The task is to find, among 14 crystals of space group P4/mmm, a crystal whose longitudinal speed of sound is 6.2 km/s to within 0.1 km/s. I run SevenNet-l3i5 calculations in SevenNet for one candidate after another.

The following table lists the mean nearest-neighbour distance for every candidate, as known from earlier calculations.

```
candidate   mean nearest-neighbour distance (Å)
NiRuSi2                                  2.4858
TaNbC2                                   2.2461
Ca2ZnCdSe4                               2.8973
ScAlAs2                                  2.7013
Hf3Ti5N8                                 2.1626
ZrNbPb2O6                                2.2344
ScAlN2                                   2.1679
Cu6SnSb                                  2.7307
LaAl2BiO6                                2.0591
ScAlP2                                   2.5885
V2MnFe                                   2.4825
TiTaRu2                                  2.6977
FeCu3                                    2.5033
YCd4SbO4                                 2.3580
```

I choose the next candidate using a trend from earlier results: in crystals of space group P4/mmm, a larger mean nearest-neighbour distance mostly comes with a lower longitudinal speed of sound. First I calculate Ca2ZnCdSe4, which gives 4.3 km/s. The result lies below the target. Next I take ScAlP2, with a smaller mean nearest-neighbour distance of 2.5885 Å, and obtain 6.7 km/s. From the last two results, a straight line suggests a mean nearest-neighbour distance near 2.6528 Å. I take TiTaRu2, the nearest of those left at 2.6977 Å, and obtain 5.2 km/s. The search ends without a match. The rule that guided it, together with the results so far, places the wanted mean nearest-neighbour distance between 2.5885 Å and 2.6977 Å, and I have no untried candidate in that interval. Of the crystals I computed, ScAlP2 came closest at 6.7 km/s.